**Search among crystals of space group Amm2 that contain sulfur for a given shear modulus**

The task is to find which of 11 crystals of space group Amm2 that contain sulfur has a shear modulus of 18.31 GPa, within 0.40 GPa. The shear modulus is calculated for one candidate at a time with PET-OMat-S in UPET. From previous calculations, the following values of the mean nearest-neighbour distance are known for the candidates.

| candidate | mean nearest-neighbour distance (Å) |
|---|---|
| In8Ge2Sb4SeS | 2.730 |
| Cu4Hg2GeSnS8 | 2.352 |
| Cd3HgTeSeS2 | 2.639 |
| Zn2Cd2TeSeS2 | 2.494 |
| Mg4GaInAg2S8 | 2.429 |
| CdHg3TeSeS2 | 2.648 |
| MnCdCu4Sn2S8 | 2.357 |
| Mg2Cd2TeSeS2 | 2.567 |
| Ag2HgSnSe2S2 | 2.547 |
| Cd3NiS4 | 2.404 |
| Hg4TeSeS2 | 2.660 |

The choice is guided by a trend seen in earlier results for crystals of space group Amm2 that contain sulfur: where the mean nearest-neighbour distance is larger, the shear modulus is mostly lower.

First, Ag2HgSnSe2S2 was calculated, giving 14.60 GPa. Too low. Following the rule of thumb, Mg4GaInAg2S8 was chosen next for its smaller mean nearest-neighbour distance of 2.429 Å, and it gave 18.42 GPa. The result matches the target of 18.31 GPa, so this is the crystal that was looked for. The search took two runs.